Search over pressure for the target change in volume per atom of SrHfSnPbO6 (Pmmm)

Runs with PBE in the unnamed code determine at which pressure the change in volume per atom of SrHfSnPbO6 (Pmmm) equals −3.44 %, within 0.20 %. Our setup supports runs at 3, 6, 9 and 12 GPa only.

At 3 GPa, the first calculation yields −1.85 %. An extreme setting gives the first value, and that value is too high. The search therefore continues on the one remaining side with 9 GPa, which returns −5.08 %. A straight line through the two latest results meets the target near 6.0 GPa, so the next run uses 6 GPa and returns −3.54 %. This lies within the tolerance of the target, so the search ends here.